The question considered is which strain along [11-20] under uniaxial stress brings the density of Zr2HfSe3S3 (P3m1) to 5.521 g/cm³, with a tolerance of 0.008 g/cm³. It is answered by r2SCAN+D3(BJ) calculations in VASP 6.6.1. The search is restricted to the computed settings, namely -4.5, -3, -1.5 and 0 %.

The search begins at 0 %, where the result is 5.352 g/cm³. As stretching a crystal usually lowers its density, and the value obtained so far was too low, the search continued with -3 %. The result was 5.458 g/cm³. A linear estimate from the last two results places the target near -4.8 %. The closest setting, -4.5 %, gives 5.516 g/cm³. This value lies within the tolerance of the target, and the search stops after three runs.

A complete list of the runs described above follows, arranged in the order of execution.

```json
[
  {"strain (%)": 0, "density (g/cm³)": 5.352},
  {"strain (%)": -3, "density (g/cm³)": 5.458},
  {"strain (%)": -4.5, "density (g/cm³)": 5.516}
]
```